**Tuning the minimum direct gap of Y2GaInO6 (P-6m2) by pressure**

This search seeks the pressure for which Y2GaInO6 (P-6m2) has a minimum direct gap of 2.90 eV, with a tolerance of 0.01 eV. Each run is a PBEsol calculation performed in VASP. Within this study, a crystal can be evaluated at 0, 2, 4 and 8 GPa only.

At 0 GPa, the initial calculation yields 2.63 eV.
The initial calculation was made at an extreme setting and produced a value below the target. This leaves only settings on one side, and the search proceeds to 4 GPa, for which the result is 2.77 eV.
A linear estimate from the last two runs places the target near 7.7 GPa. The closest setting available is 8 GPa, which yields 2.90 eV.
With this result inside the tolerance, the search is complete after three runs.